Target: a transverse strain of −0.64 % for Ti6CN5 (P2/m), to within 0.07 %. Variable: strain along [010] under uniaxial stress. Calculations: r2SCAN, VASP. Calculations are available only at -3, -1.5, +1.5 and +3 %.

An initial calculation at −3 % gives 0.72 %.

It is known that a crystal that is stretched in one direction usually shrinks across it. As the value so far is too high, the search continued with +1.5 %. The result was −0.33 %.

A straight line through the last two runs reaches the target at about +2.8 %. The nearest available setting is +3 %, which gives −0.65 %.

The deviation from the target −0.64 % is within the tolerance, so the search stops here.

Complete list of runs, in order of execution:

\begin{tabular}{lr}
\hline
strain (\%) & transverse strain (\%) \\
\hline
-3 & 0.72 \\
1.5 & -0.33 \\
3 & -0.65 \\
\hline
\end{tabular}